For Sc3TaO7 (C222_1), we vary the biaxial strain in the (010) plane until the mean nearest-neighbour distance matches 2.0266 Å within 0.0006 Å. All runs use MACE-MPA-0+D3(BJ) in MACE 0.3.16. The available settings are limited to -0.8, 0, +0.8 and +1.6 %.

A first run at 0 % gives a value of 2.0249 Å. We know that stretching a crystal usually moves its atoms apart. As the present value is too low, the search continues with +1.6 % and obtains 2.0311 Å. From a straight line through the two most recent runs, the target lies at roughly +0.44 %. At +0.8 %, the closest available setting, we find 2.0280 Å. No setting meets the tolerance. The target of 2.0266 Å lies between the results for 0 % and +0.8 %, which are neighbouring settings, but neither result falls within the tolerance. The closer of the two is +0.8 %, with 2.0280 Å. A linear interpolation between the two results reaches the target at about +0.44 %.